Among 15 films that contain aluminium, I searched for one with an ionisation energy of 5.590 eV, within 0.040 eV. The calculations used HSE06@PBE in GPAW, one candidate per run. The crystal structures had been relaxed beforehand with PBEsol, a different method from the one used here.

The band gap of every candidate is already known from earlier calculations. I have listed them below.

```
candidate	crystal structure	film	band gap (eV)
Al2B3N5(100)	C2	9.4 Å	4.9
AlP(110)	zinc blende	5.8 Å	1.1
GaAlSb2(11-20)	P3m1	4.3 Å	2.0
Al7Sb2As5(110)	–	14 Å, Sb at the surface	0.9
Al2InAs2P(100)	I-4m2	8.1 Å	1.7
AlAuAsBr(010)	Cc	22.8 Å	2.3
AlInAs2(11-20)	R3m	4.2 Å	2.4
AlGaS3(010)	Cm	7.2 Å	2.5
GaAlN2(010)	Cm	7.9 Å	3.5
AlGaIn2O6(11-20)	R-3	5.3 Å	3.1
Al5As2P3(110)	–	10 Å, As at the surface	1.5
Al3In2P5(100)	Imm2	4.0 Å	2.8
Al5AsP4(100)	I-4	4.4 Å	0.7
AlGa3In2N6(10-10)	P31m	9.9 Å	2.4
AlAs(11-20)	wurtzite	6.0 Å	1.6
```

Among films that contain aluminium, a larger band gap mostly goes with a higher ionisation energy. That is what earlier results show. It guided my choice here.

The first candidate is AlInAs2(11-20). Its ionisation energy comes out as 5.755 eV. The value is too high. Next came GaAlSb2(11-20), with a smaller band gap of 2.0 eV. That gives 5.519 eV. A straight line through the last two results puts the target at a band gap of about 2.1 eV. AlAuAsBr(010) comes nearest among those left, at 2.3 eV. It gives 5.557 eV. This is the one. The search among the crystals stops here.